At which share of Ti replaced by Hf does the lattice parameter c of TiO2 (rutile) reach 3.02 Å, within 0.01 Å? We answer this with calculations using HSE06 in the unnamed plane-wave code. For this question, the set of allowed settings is fixed: 0, 25, 50, 75 and 100 %.

The first setting tried is 50 %, which gives 3.09 Å. The result is too high, and one point does not give a direction. A second run at 25 % gives 3.02 Å. This lies within the tolerance around the target, and the search is complete after two runs.